Among 13 point defects in crystals that contain titanium, I searched for one whose defect formation energy equals 3.64 eV to within 0.40 eV, using PBEsol calculations in VASP, one candidate at a time.

For reference, the candidates and their outward shift of the neighbours, known from earlier calculations, are:

| candidate | crystal structure | defect | mean outward shift of neighbours (Å) |
|---|---|---|---|
| Ti2Ag2SiGe | Pmn2_1 | Ti-on-Ag antisite (next to 2 Ag, 3 Ge, 1 Si and 6 Ti), cell of 24 atoms | -0.032 |
| TiRh3 | Cu3Au type | Rh vacancy, cell of 31 atoms | -0.017 |
| Ti2TaNbSi8 | Cm | Si vacancy (site 4 of 6), cell of 23 atoms | -0.016 |
| ZrTiN2 | P-6m2 | Ti vacancy, cell of 35 atoms | 0.115 |
| HfTi3N4 | Cmmm | Hf-on-Ti antisite (site 1 of 2), cell of 32 atoms | 0.033 |
| Mg4ZrTiO8 | C2/m | Mg vacancy (4-fold site), cell of 27 atoms | 0.147 |
| TiSi5C6 | P3m1 | C vacancy (site 5 of 6), cell of 47 atoms | 0.057 |
| ZrHfTi2O8 | P2 | Zr-on-Ti antisite (site 2 of 2), cell of 24 atoms | 0.094 |
| TiSnPb2O6 | I4mm | Pb vacancy, cell of 29 atoms | 0.075 |
| TiAlNi2 | Heusler | Ti vacancy, cell of 31 atoms | 0.033 |
| KLaTi2O6 | P4/mmm | Ti vacancy, cell of 39 atoms | 0.107 |
| TiIrSi | Pnma | Si-on-Ir antisite, cell of 24 atoms | 0.066 |
| Sr2TiMnO6 | Fm-3m | O vacancy, cell of 39 atoms | 0.049 |

Among point defects in crystals that contain titanium, a larger outward shift of the neighbours has mostly gone with a higher defect formation energy in earlier results, and I chose candidates accordingly.

1. The first candidate is the Mg vacancy in Mg4ZrTiO8, whose defect formation energy comes out as 8.87 eV.
2. The value is above the target. Moving to a smaller outward shift of the neighbours, I calculated the Pb vacancy in TiSnPb2O6, whose outward shift of the neighbours is 0.075 Å, and found 4.72 eV.
3. From a linear estimate based on the last two results, the target corresponds to an outward shift of the neighbours near 0.056 Å. The closest remaining candidate is the C vacancy in TiSi5C6, with 0.057 Å. Its result is 3.38 eV.

With this result, the crystal meets the target value 3.64 eV, and no further candidates were needed.